**Selecting a crystal from the crystals that contain aluminium by its Young's modulus**

Among 12 crystals that contain aluminium, we searched for one with a Young's modulus of 340.6 GPa, within 10.0 GPa, calculating one candidate at a time with VASP at the PBEsol level.

From earlier calculations, the volume per atom is available for all candidates. These values are listed below.

```
candidate           volume per atom (Å³)
InAlN2 (P4/mmm)                    10.72
Al3Ga3Sb5As (P3m1)                 27.87
AlInCu2Se4 (P-3m1)                 23.84
TiAl2 (fluorite)                   19.36
ZrZn2Al (P4/mmm)                   16.22
Al6Sb3AsP2 (Pmm2)                  24.98
AlCd2AgS4 (I-42m)                  22.68
Al8As7P (Pmm2)                     22.60
NbAlWC (P-6m2)                     13.67
Ba3Al3Si2GeH3 (R3)                 20.42
AlGa2In2As5 (Imm2)                 24.85
MgAl3B8 (Pmmm)                      8.60
```

In earlier results for crystals that contain aluminium, crystals with a larger volume per atom mostly had a lower Young's modulus, which guides the selection here.

The search starts with NbAlWC, which yields a Young's modulus of 323.2 GPa. Being too low, this led us to a candidate with a smaller volume per atom, namely InAlN2 (10.72 Å³), for which the calculation gives 337.6 GPa. This matches the target of 340.6 GPa within the tolerance, so this crystal is the one in question.